### Picking one of the crystals of space group Cc that contain oxygen by its bulk modulus

I looked for a crystal among 8 crystals of space group Cc that contain oxygen whose bulk modulus is 105.97 GPa to within 5.00 GPa, computing one at a time with PBEsol in the unnamed code. The formation energy of every candidate is already known from previous calculations:

<table>
<tr><th>candidate</th><th>formation energy (eV/atom)</th></tr>
<tr><td>HfSiN2O</td><td>-1.8810</td></tr>
<tr><td>NaH3SO5</td><td>-1.4556</td></tr>
<tr><td>SiSnN2O</td><td>-0.9808</td></tr>
<tr><td>TiSiN2O</td><td>-1.7599</td></tr>
<tr><td>TiGeN2O</td><td>-1.2133</td></tr>
<tr><td>ZrSiN2O</td><td>-1.8541</td></tr>
<tr><td>NaH3SeO5</td><td>-1.1227</td></tr>
<tr><td>Sc4Ga2Ge3O15</td><td>-2.5547</td></tr>
</table>

Going by past results for crystals of space group Cc that contain oxygen, those with a higher formation energy mostly show a lower bulk modulus, and the candidate is chosen accordingly.

The first candidate is HfSiN2O, with a bulk modulus of 138.90 GPa.

Too high. A higher formation energy should help, so NaH3SO5 (-1.4556 eV/atom) comes next and yields 25.42 GPa.

A straight line through the last two results puts the target at a formation energy of about -1.7576 eV/atom. Closest among those left is TiSiN2O (-1.7599 eV/atom), which gives 108.17 GPa.

So this one matches 105.97 GPa, and the search ends here.